Question: which of the 12 crystals of four elements has a density of 7.556 g/cm³, within 0.200 g/cm³? I calculate the density with PBE in VASP 6.6.1, one candidate at a time.

The candidates with their known mean atomic mass:

| candidate | structure | mean atomic mass (u) |
|---|---|---|
| LuZrNbAl | Pmm2 | 96.5 |
| AlGa5Sb3P3 | Cm | 69.5 |
| CsAu3AsCl | P3m1 | 139.0 |
| CaCdAsCl | P-6m2 | 65.7 |
| MnFeCoSi | F-43m | 49.5 |
| Hf2TaVSi4 | Pmmm | 87.7 |
| Mn2SeSO8 | Amm2 | 29.1 |
| CoNi2WSi8 | P4mm | 48.7 |
| TaMoCN | P4/mmm | 75.7 |
| KFeNiAs2 | I-4m2 | 60.7 |
| Zr2SiGeO8 | Imm2 | 34.3 |
| Mg6CdTe5Se2 | R3m | 75.3 |

For crystals of four elements, earlier results suggest that the density is mostly higher where the mean atomic mass is higher. I pick candidates on that basis. For Mn2SeSO8, the first candidate, the density is 3.666 g/cm³. That is below the target. I move to a higher mean atomic mass and take TaMoCN (75.7 u), which gives 11.804 g/cm³. A straight line through the last two results puts the target at a mean atomic mass of about 51.4 u. Of the candidates left, MnFeCoSi is nearest (49.5 u), and it gives 7.484 g/cm³. It matches 7.556 g/cm³ within the tolerance, so this is the crystal I wanted.